Candidates for a given maximum zone-centre phonon frequency without LO shift among crystals that contain titanium

It is to be found which of 9 crystals that contain titanium reaches a maximum zone-centre phonon frequency without LO shift of 533.0 cm⁻¹ to within 20.0 cm⁻¹. For this, PW91 calculations in SIESTA 5.4.2 are run on one candidate at a time. Values of mean nearest-neighbour distance from earlier calculations are given below for each candidate.

| candidate | mean nearest-neighbour distance (Å) |
|---|---|
| TiAl2Ag (P4/mmm) | 2.82 |
| TiN (rock salt) | 2.13 |
| BaTiO3 (P4mm) | 2.10 |
| TiAl2Rh (P4/mmm) | 2.77 |
| TiNbO4 (Cmmm) | 2.00 |
| TiO2 (P3_221) | 1.82 |
| TiAl2Cu (P4/mmm) | 2.74 |
| TiIrO4 (Cmmm) | 1.99 |
| TiC (rock salt) | 2.17 |

In choosing candidates, use is made of earlier results for crystals that contain titanium, in which a lower maximum zone-centre phonon frequency without LO shift was mostly found where the mean nearest-neighbour distance was larger.

1. A first calculation was made for TiAl2Ag, giving 324.9 cm⁻¹.
2. Since the result was too low, TiC was chosen next for its smaller mean nearest-neighbour distance of 2.17 Å. A value of 508.9 cm⁻¹ was obtained.
3. The linear estimate based on the last two results is a mean nearest-neighbour distance of about 2.08 Å. Since BaTiO3, with 2.10 Å, comes nearest among the remaining candidates, it was chosen, and 544.3 cm⁻¹ was found.

A value of 544.3 cm⁻¹, obtained for BaTiO3, meets the target of 533.0 cm⁻¹, so no further candidates were calculated after three runs.